## Screening crystals of three elements for a target effective electron mass

Calculations with PBE+D3(BJ) in Quantum ESPRESSO 7.5 were run on one candidate at a time to find which of 15 crystals of three elements had an effective electron mass of 0.308 mₑ, within 0.030 mₑ. For each candidate, band gap was available from earlier calculations and is shown here.

| candidate | structure | band gap (eV) |
|---|---|---|
| LiAlSe2 | R-3m | 1.5 |
| SiPbCl6 | C2 | 3.4 |
| ZnSn3O4 | P4mm | 1.0 |
| GaInSe2 | P6_3mc | 0.4 |
| AgBiCl4 | C2/m | 1.7 |
| Ba3CdF8 | Pm-3m | 4.6 |
| Sn2SeS3 | P3m1 | 0.6 |
| Bi2I3Br3 | Cm | 2.3 |
| LiAsO2 | P4mm | 1.2 |
| BiClO | P4/nmm | 2.7 |
| Ge2CO2 | I-4m2 | 1.5 |
| Bi2TeSe2 | R-3m | 0.5 |
| ZnPb3O4 | P4mm | 1.6 |
| In2NCl | Pmn2_1 | 1.1 |
| AlInO3 | R3m | 0.6 |

Among crystals of three elements, a larger band gap had mostly gone with a larger effective electron mass in earlier results, and the choice was guided by this.

For the first candidate, GaInSe2, the calculated effective electron mass was 0.079 mₑ.

The value was too low. The search moved to a larger band gap with In2NCl (1.1 eV), which gave 0.323 mₑ.

This crystal was within the tolerance of the target, and the search ended after two runs.